Reaching a set in-plane stress in ZrHf3Si4 (Pm) by changing the biaxial strain in the (001) plane

For ZrHf3Si4 (Pm), which biaxial strain in the (001) plane brings the in-plane stress to 3.6 GPa, within 0.7 GPa? We calculate it with PBE, using GPAW. The settings we can actually compute are -2.4, -1.2, +1.2 and +2.4 %, and no others.

The first calculation is at +2.4 %, and it gives 6.0 GPa.

So far the result is too high. The physics helps here: more stretching needs more tensile stress. Following that, we run +1.2 % and obtain 3.2 GPa.

This is close enough to 3.6 GPa, within the tolerance. The search ends after two runs.

If we interpolate, the exact value 3.6 GPa falls at roughly +1.37 %.